### Finding a prescribed ionisation energy within films with (100) faces

Using PBEsol in VASP 6.6.1, we calculate the ionisation energy of one candidate after another from 11 films with (100) faces until one comes within 0.090 eV of 4.236 eV. The table below lists the band gap of each candidate, taken from earlier calculations.

| candidate | crystal structure | film | band gap (eV) |
|---|---|---|---|
| ScInN2(100) | C2/m | 13.7 Å | 1.48 |
| SiGe(100) | Iba2 | 6.8 Å, H-capped | 0.49 |
| In3As2N(100) | Imm2 | 8.1 Å | 0.76 |
| SiO2(100) | P4_32_12 | 10.1 Å | 2.35 |
| GaInTe5(100) | I-4 | 11.9 Å | 0.97 |
| Ga5As4P(100) | Imm2 | 4.0 Å | 1.58 |
| ZnTl2GeSe4(100) | I-42m | 4.0 Å | 0.86 |
| Ga3AsP2(100) | I-4m2 | 5.8 Å | 0.17 |
| Zn2AgBO4(100) | I-42m | 4.7 Å | 1.12 |
| Y2Sc3N5(100) | – | 10 Å, Y at the surface | 0.30 |
| HfO2(100) | – | 7 Å, O at the surface | 3.73 |

Within films with (100) faces, earlier calculations suggest that a larger band gap usually comes with a higher ionisation energy. That tendency guides which candidate is tried next.

First, Ga5As4P(100) is calculated, giving 5.283 eV. As the result lies above the target, the next choice is SiGe(100), with a smaller band gap of 0.49 eV. It gives 4.208 eV. Since this agrees with 4.236 eV, the crystal sought has been found, after two runs.